### Share of W replaced by In as a control parameter for the lattice parameter a of W (bcc)

The target is a lattice parameter a of 3.24 Å for W (bcc), within 0.02 Å. The corresponding share of W replaced by In is located by a sequence of PW91 calculations in GPAW 26.7.0. Calculations can be carried out only at 0, 25, 50, 75 and 100 %.

The search begins at 75 %, where the value is 3.51 Å. As the result is too high and its dependence on the setting is not yet known, a second run follows at 50 %, which yields 3.31 Å.

The last step went in the right direction but not far enough. The next run, at 25 %, further along, gives 3.25 Å. With this result inside the tolerance, the search ends.

For reference, the runs described above are tabulated below in the sequence in which they were carried out.

```
share replaced (%)	a (Å)
75	3.51
50	3.31
25	3.25
```